This section searches 11 crystals of space group R-3c for a band gap of 1.900 eV, with a tolerance of 0.090 eV. We compute the band gap of one candidate after another with PBE in ABINIT. Before these calculations, we relax the crystal structures with PBEsol. Before any calculation, we have the mean atomic mass of every candidate, as follows.

| candidate | mean atomic mass (u) |
|---|---|
| LiNbO3 | 29.57 |
| TaAgO3 | 67.36 |
| CdCO3 | 34.48 |
| LiNO3 | 13.79 |
| In2O3 | 55.53 |
| Ga2O3 | 37.49 |
| Sr3LiAsO6 | 40.07 |
| Al2O3 | 20.39 |
| ZnCO3 | 25.08 |
| Sc2O3 | 27.58 |
| LiTaO3 | 47.18 |

The choice of the next candidate follows a trend seen in earlier results for crystals of space group R-3c: a higher mean atomic mass mostly comes with a smaller band gap.

The first candidate is Sr3LiAsO6, and its band gap comes out as 3.072 eV.

The value lies above the target. We therefore choose LiTaO3, with a higher mean atomic mass of 47.18 u, and obtain 3.381 eV.

Here LiTaO3 departs from the expected trend and moves away from the target, so more than the mean atomic mass matters. The search continues. We are above the target and move to TaAgO3, whose mean atomic mass of 67.36 u is higher. This gives 1.880 eV.

Here the result agrees with the target of 1.900 eV, which identifies this crystal as the one sought.